# Screening crystals that contain tin for one particular minimum direct gap

Among 15 crystals that contain tin, we look for a minimum direct gap of 1.356 eV, within 0.100 eV. Calculations with PBEsol in the unnamed plane-wave code handle one candidate at a time. For each candidate, the mean nearest-neighbour distance comes from earlier calculations. They are listed below.

\begin{tabular}{lr}
\hline
candidate & mean nearest-neighbour distance (Å) \\
\hline
Ge5SnTe6 (Pm) & 2.8386 \\
Ge3SnO8 (Pmmm) & 1.9076 \\
Si7SnC8 (Pm) & 1.8938 \\
SnCO4 (P2) & 1.5280 \\
Ba2TiSnO6 (Fm-3m) & 2.1585 \\
Si5SnN8 (Pm) & 1.7528 \\
Ba2SnPbO6 (I4/m) & 2.2139 \\
ZnAg2SnS4 (I-4) & 2.3820 \\
SiGeSn2O8 (P2) & 1.8520 \\
HfSnS4 (Imma) & 2.5424 \\
HfSnO3 (cubic perovskite) & 2.2232 \\
SnO2 (I4/m) & 1.9778 \\
Na4SnO4 (P-1) & 2.1292 \\
Cs2Sn2O3 (R-3m) & 2.3801 \\
Sc2GeSnO7 (Cm) & 1.8782 \\
\hline
\end{tabular}

For crystals that contain tin, the mean nearest-neighbour distance and the minimum direct gap tend to move in opposite directions. Earlier results show that a larger mean nearest-neighbour distance mostly means a smaller minimum direct gap. The search follows that hint.

We start with Ba2TiSnO6. The calculation gives 3.073 eV. This is above the target. A candidate with a larger mean nearest-neighbour distance should help, and HfSnS4 has one, at 2.5424 Å. Its result is 0.305 eV. A linear estimate from the last two results points to a mean nearest-neighbour distance near 2.3966 Å. The closest remaining candidate is ZnAg2SnS4, with 2.3820 Å. Its result is 0.374 eV. The result is too low. The next pick is Ba2SnPbO6, with a smaller mean nearest-neighbour distance of 2.2139 Å. It returns 0.487 eV. The search ends here without a match. Judging by the results so far and the rule that guided the search, the wanted crystal should have a mean nearest-neighbour distance between 2.1585 Å and 2.2139 Å. None of the untried candidates falls in that range. The closest result came from Ba2SnPbO6, with 0.487 eV.